This search covers 12 point defects in crystals that contain sulfur. We seek a change in volume per atom of 0.80 % within 0.10 %. Each candidate is calculated in turn with PET-OMat-S+D3(BJ) in UPET.

The distance to the site's neighbours of the candidates, from earlier calculations, is listed below.

| candidate | crystal structure | defect | mean distance to neighbours (Å) |
|---|---|---|---|
| WMoSeS3 | P3m1 | Bi-doped, cell of 36 atoms | 2.8766 |
| AgGaS2 | I-42d | 6.25% In | 2.4625 |
| NbSeSBr2 | C2/m | Sb-doped, cell of 30 atoms | 2.5097 |
| Sb2AsS2 | C2/m | Al-doped, cell of 30 atoms | 2.4928 |
| Ga4TeSeS2 | P3m1 | Sn-doped, cell of 32 atoms | 2.5715 |
| ZrS2 | CdI2 type | Ga-doped, cell of 27 atoms | 2.4997 |
| WMoS4 | Cm | As-doped, cell of 36 atoms | 2.5618 |
| ZrHf3S8 | C2/m | 12.5% As | 2.7463 |
| CsMo3S3 | P6_3/m | Ti-doped, cell of 28 atoms | 2.6468 |
| W4Se3S5 | Cm | 12.5% Sb | 2.6698 |
| ZrHf2Se4S2 | P3m1 | As-doped, cell of 36 atoms | 2.6545 |
| GaInSeS | P-6m2 | N-doped, cell of 32 atoms | 1.9666 |

For point defects in crystals that contain sulfur, distance to the site's neighbours and change in volume per atom mostly rise together in earlier results. A larger distance to the site's neighbours therefore suggests a larger change in volume per atom.

First, W4Se3S5 with 12.5% Sb: the change in volume per atom is 3.06 %.

This is too high, so a crystal with a smaller distance to the site's neighbours is next: AgGaS2 with 6.25% In, with 2.4625 Å. It gives 0.83 %.

This crystal matches the target of 0.80 %. No further candidates are needed.